Which of 12 films that contain tantalum has a density of states near the Fermi level of 0.355 states/eV per atom, within 0.010 states/eV per atom? To find out, we calculate the density of states near the Fermi level of one candidate after another with PBE in GPAW 26.7.0. The following table lists the mean nearest-neighbour distance of each candidate, taken from earlier calculations.

| candidate | crystal structure | film | mean nearest-neighbour distance (Å) |
|---|---|---|---|
| TaWSi2Ge2(100) | C2/m | 8.2 Å | 2.6129 |
| TaNbGa6(010) | C2/m | 9.6 Å | 2.6739 |
| TaGa3(100) | I4/mmm | 5.8 Å | 2.7289 |
| TaFeN2(11-20) | P-6m2 | 8.8 Å | 1.9917 |
| TaW2Mo2(100) | – | 13 Å, Ta at the surface | 2.7029 |
| TaReSi4(100) | C2/m | 7.9 Å | 2.5385 |
| Ta2VSi6(001) | C222 | 13.0 Å | 2.5467 |
| TiTaSi2(010) | Immm | 9.1 Å | 2.5892 |
| TiTa2(001) | – | 10 Å, Ti at the surface | 2.8122 |
| TaCu(11-20) | WC type | 9.8 Å | 2.6036 |
| TaN(10-10) | NiAs type | 7.6 Å | 2.1755 |
| TaNbC2(100) | C2/m | 11.1 Å | 2.1793 |

In earlier results for films that contain tantalum, crystals with a larger mean nearest-neighbour distance were mostly found to have a higher density of states near the Fermi level. This is taken into account when selecting the next candidate. A first calculation, for TaWSi2Ge2(100), yields 0.685 states/eV per atom. The result lies above the target. We therefore move to a smaller mean nearest-neighbour distance and calculate TaNbC2(100) (2.1793 Å), which yields 0.362 states/eV per atom. This crystal therefore meets the requirement, which completes the search.